**Determination of the pressure at which ZrTaCu2 (P4mm) attains a specified lattice parameter c**

The lattice parameter c of ZrTaCu2 (P4mm) is to be brought to 9.4646 Å, within 0.0050 Å, by adjusting the pressure. Each run is a PBE calculation in SIESTA. Results can be obtained at 0, 2, 4 and 6 GPa and at no other setting.

Starting at 0 GPa, one obtains 9.5345 Å. It is known that pressure usually shortens the lattice parameters. With the current value too high, the appropriate next setting is therefore 4 GPa, giving 9.4679 Å. That result lies within the tolerance, and the search is complete.